### Biaxial strain in the (001) plane and the strain normal to the plane of GeO2 (rutile): locating a target value

We want the strain normal to the plane of GeO2 (rutile) to be 0.59 %, within 0.06 %. The question is which biaxial strain in the (001) plane gives this. Calculations with PET-OMAD-S in UPET 0.3.1 answer it. The runs can be done at -1, -0.5, +0.5 and +1 %. No other settings are possible.

Start with +1 %. The calculation returns −0.60 %. The value so far is too low. We know that a crystal that is stretched in a plane usually gets thinner across it. So the next setting is −0.5 %, on the side this points to. It gives 0.31 %. The last two runs define a straight line. On it, the target lies at roughly −0.96 %. The closest setting we can use is −1 %, which gives 0.63 %. This is within the tolerance, so the search ends.